The aim of this series is to determine at which biaxial strain in the (010) plane the density of K2Sn2Se5 (C2/c) reaches 4.371 g/cm³, within 0.005 g/cm³. Calculations with PBEsol in VASP are used to answer this. Runs are possible at -1, 0, +1 and +2 % and at no other settings.

The initial run was made at 0 % and produced 4.403 g/cm³. It is established that stretching a crystal usually lowers its density. Given that the value so far is too high, the next setting to examine is +1 %, and its result is 4.370 g/cm³. This lies within the tolerance of the target, and the search is concluded after two runs.